Finding the strain along [100] under uniaxial stress that sets the density of GaInN2 (P-4m2)

We look for the strain along [100] under uniaxial stress at which GaInN2 (P-4m2) has a density of 6.644 g/cm³. A deviation of up to 0.006 g/cm³ is accepted. Each run is a PBEsol calculation with VASP. Only the settings -2, -1, 0, +1 and +2 % are available for runs.

At 0 %, the first calculation gives 6.630 g/cm³.

So far the result is too low. From physics, stretching a crystal usually lowers its density. The next setting is chosen on the side this points to. -1 % gives 6.660 g/cm³.

-1 % and 0 % are neighbours among the available settings. Their results bracket the target of 6.644 g/cm³. Neither result is close enough. The better of the two is 0 %, which gives 6.630 g/cm³. On a straight line between them, the target would sit at about -0.5 %.